The task is to find the strain along [001] under uniaxial stress that brings the uniaxial stress of Zr2CoSi2 (C2/m) to -2.0 GPa, within 0.4 GPa. Each run uses r2SCAN in VASP. Runs are possible at -1.5, -0.75, +0.75 and +1.5 % only.

The initial setting is -1.5 %, and the result is -3.9 GPa.

The current value is too low. It is known that more stretching needs more tensile stress. This points the search to -0.75 %, and the run there gives -1.9 GPa.

With this result inside the tolerance, the search concludes after two runs.